## Locating a target ionisation energy within films with (0001) faces

Among 8 films with (0001) faces, a crystal with an ionisation energy of 3.98 eV (tolerance 0.10 eV) is sought. Each candidate is calculated separately with PBE in VASP 6.6.1.

For each candidate, the mean nearest-neighbour distance from earlier calculations is as follows.

| candidate | crystal structure | film | mean nearest-neighbour distance (Å) |
|---|---|---|---|
| MgSnO3(0001) | R-3 | 9.5 Å | 2.01 |
| HfC(0001) | P6_3/mmc | 7.0 Å | 2.22 |
| Ge3N4(0001) | – | 8 Å, N at the surface | 1.81 |
| GaInO3(0001) | R-3 | 9.5 Å | 2.01 |
| SnO2(0001) | P3_221 | 8.5 Å | 1.98 |
| CaMg2Bi2(0001) | P-3m1 | 15.2 Å | 2.98 |
| Tl6TeO6(0001) | R-3 | 7.5 Å | 2.17 |
| ZnSnO3(0001) | R-3 | 19.1 Å | 2.03 |

In earlier results for films with (0001) faces, crystals with a larger mean nearest-neighbour distance mostly had a lower ionisation energy, and this is used to direct the search.

1. Starting with Tl6TeO6(0001), the calculation yields an ionisation energy of 5.50 eV.
2. The value is too high. HfC(0001), with its larger mean nearest-neighbour distance of 2.22 Å, is calculated next and yields 3.99 eV.

This is the crystal that was looked for. No further candidates are examined.